Search over 12 sheets that contain aluminium for an ionisation energy of 4.964 eV within 0.040 eV. Method: PBEsol in GPAW, one candidate per run. Known band gaps of the candidates, from earlier calculations:

```
candidate    band gap (eV)
BeAl2S4              1.700
AlGaTe2              1.370
CaAl2S4              1.665
AlPS4                2.047
AlBAs2               1.427
AlBSb2               0.738
Al4Ga2Se5S           2.081
MgAl2S4              1.998
Al7GaTe4Se4          1.415
AlB2N3               3.902
AlB3N4               4.185
AlBP2                1.635
```

For sheets that contain aluminium, earlier results link a larger band gap mostly to a higher ionisation energy. The next candidate is picked accordingly.

The first run, for Al7GaTe4Se4, gives 5.177 eV.

To come down, the search turns to a smaller band gap: AlBSb2 (band gap 0.738 eV) yields 4.876 eV.

Below the target, so a larger band gap is needed: AlGaTe2, at 1.370 eV, gives 4.973 eV.

This is the crystal sought. The search took three runs.